### The band gap of films that contain calcium: a screening for a specified value

From a set of 15 films that contain calcium, a crystal with a band gap of 0.624 eV, within 0.100 eV, is to be found. For this, PBEsol calculations in Quantum ESPRESSO 7.5 are carried out on one candidate after another.

The mean nearest-neighbour distance of each candidate is known from earlier calculations and is listed below.

```json
[
  {"candidate": "CaMnO3(100)", "crystal structure": "Pnma", "film": "5.3 Å", "mean nearest-neighbour distance (Å)": 1.8833},
  {"candidate": "CaF2(001)", "crystal structure": "Pnma", "film": "10.4 Å", "mean nearest-neighbour distance (Å)": 2.2521},
  {"candidate": "CaC2(110)", "crystal structure": "I4/mmm", "film": "13.5 Å", "mean nearest-neighbour distance (Å)": 1.6879},
  {"candidate": "K3Ca3Se2C3O7F3(11-20)", "crystal structure": "–", "film": "8 Å, Se at the surface", "mean nearest-neighbour distance (Å)": 1.8184},
  {"candidate": "CaZnAg(001)", "crystal structure": "C2/m", "film": "10.6 Å", "mean nearest-neighbour distance (Å)": 2.7489},
  {"candidate": "CaSi(001)", "crystal structure": "Cmcm", "film": "9.7 Å", "mean nearest-neighbour distance (Å)": 2.7248},
  {"candidate": "CaLaSi2(001)", "crystal structure": "–", "film": "8 Å, La at the surface", "mean nearest-neighbour distance (Å)": 2.7343},
  {"candidate": "SrCa3O4(010)", "crystal structure": "C2/m", "film": "6.9 Å", "mean nearest-neighbour distance (Å)": 2.2328},
  {"candidate": "Ca2N(11-20)", "crystal structure": "R-3m", "film": "8.9 Å", "mean nearest-neighbour distance (Å)": 2.2599},
  {"candidate": "SrCa(10-10)", "crystal structure": "–", "film": "7 Å, Ca at the surface", "mean nearest-neighbour distance (Å)": 3.8219},
  {"candidate": "CaMoO4(001)", "crystal structure": "–", "film": "8 Å, O at the surface", "mean nearest-neighbour distance (Å)": 1.8722},
  {"candidate": "CaAl2Si2(11-20)", "crystal structure": "P-3m1", "film": "8.3 Å", "mean nearest-neighbour distance (Å)": 2.5639},
  {"candidate": "CaScTlN2(11-20)", "crystal structure": "R3m", "film": "3.4 Å", "mean nearest-neighbour distance (Å)": 2.0630},
  {"candidate": "Ca2AuN(110)", "crystal structure": "Cmcm", "film": "3.4 Å", "mean nearest-neighbour distance (Å)": 2.2976},
  {"candidate": "CaCdS2O8(010)", "crystal structure": "Amm2", "film": "3.5 Å", "mean nearest-neighbour distance (Å)": 1.6295}
]
```

The choice of the next candidate is guided by earlier results for films that contain calcium, in which a larger mean nearest-neighbour distance is mostly accompanied by a smaller band gap.

The first candidate is CaMoO4(001), with a calculated band gap of 3.349 eV. To bring the result down, a candidate with a larger mean nearest-neighbour distance is needed. The next calculation is for CaSi(001), with a mean nearest-neighbour distance of 2.7248 Å, and gives 0.000 eV. The straight line defined by the two most recent results reaches the target at a mean nearest-neighbour distance near 2.5659 Å. Accordingly, CaAl2Si2(11-20) is calculated next, its mean nearest-neighbour distance of 2.5639 Å being the closest among those left. The result is 0.347 eV. A straight line through the last two results puts the target at a mean nearest-neighbour distance of about 2.4355 Å. Of the remaining candidates, Ca2AuN(110) comes closest (2.2976 Å), and it gives 0.580 eV. This satisfies the tolerance, so the crystal is the one sought. The search required four runs in total.